We search 14 crystals of three elements for a formation energy of -0.80 eV/atom, within 0.10 eV/atom, calculating one candidate at a time with PBE in CP2K.

The table below gives the mean atomic mass of each candidate, which is already known.

```
candidate          mean atomic mass (u)
Ta4Al11Pt (C222)                   76.0
In2Au3Sn3 (Pm)                    147.1
PdSn2Pb2 (P2/c)                   151.6
TiMoN (I4_1md)                     52.6
ScGaAu (P6_3mc)                   103.9
SrSnP (P-6m2)                      79.1
YAlS3 (R-3c)                       42.4
LuAsO4 (I4_1/amd)                  52.3
Al2Cu5Pt (R-3m)                    70.8
LuAlO3 (R32)                       50.0
Y2Zr2O7 (Fd-3m)                    42.9
Zn2BrN (Pnma)                      56.2
Ca4AlBi (P4mm)                     66.0
Co2RhRu (C2/m)                     80.5
```

Within crystals of three elements, those with a higher mean atomic mass have in earlier results mostly shown a higher formation energy, so the mean atomic mass serves as a guide when choosing among the candidates.

1. For the first candidate, Co2RhRu, the calculation gives 0.14 eV/atom.
2. The result is too high, so we pick TiMoN, which has a lower mean atomic mass of 52.6 u. Its calculation gives -0.86 eV/atom.

This crystal satisfies the target of -0.80 eV/atom, which ends the search.